# Screening crystals of space group Pm-3m for a target shear modulus

This search looks among 10 crystals of space group Pm-3m for one with a shear modulus of 146.97 GPa, within 5.00 GPa. Candidates are calculated one by one with PET-OMat-S in UPET. We start from known values of the volume per atom. Earlier calculations give them for all candidates, as listed below.

```
candidate  volume per atom (Å³)
Y3TlC                      23.8
K3TeF                      30.3
Mg3PbS4                    20.7
Ta3NbC4                    11.3
Sc3BBi                     20.6
ZnMo3N                     13.7
NiPd3Si8                   15.6
Sn4TeS3                    27.2
Sc3PbC                     19.0
ScRu3C                     13.6
```

We choose candidates using a trend in earlier results for crystals of space group Pm-3m. In these, the shear modulus is mostly lower when the volume per atom is larger.

For Ta3NbC4, the first candidate, the calculated shear modulus is 173.78 GPa.

Too high. A crystal with a larger volume per atom is next. ScRu3C has 13.6 Å³ and gives 145.39 GPa.

This crystal meets the target. The search took two runs.